Question: which strain along [001] under uniaxial stress brings the density of GaB5As6 (Pmm2) to 5.33 g/cm³, within 0.01 g/cm³? Method: PBEsol in GPAW. Calculations can be run at -3, -2, -1 and 0 % and at no other settings.

The first run, at 0 %, gives 5.31 g/cm³. A value that is too low calls for a change of setting. It is known that stretching a crystal usually lowers its density. This points to -1 %. With -1 %, the value is 5.34 g/cm³. The result meets the target within the tolerance. No further runs are needed.